### Finding the strain along [001] under uniaxial stress at which Ca3CdF8 (Cmmm) attains a chosen volume per atom

I sought the strain along [001] under uniaxial stress at which the volume per atom of Ca3CdF8 (Cmmm) reaches 13.954 Å³ within 0.006 Å³, using SevenNet-l3i5 calculations in SevenNet. Calculations can be carried out only at the following settings: -3, -2, -1 and 0 %.

I began at −2 % and obtained 13.865 Å³. It is known that stretching a crystal usually gives it more volume. As my value so far was too low, I moved to 0 %, where the calculation gave 13.950 Å³. This is close enough to 13.954 Å³ to fall within the tolerance, so no further runs were needed.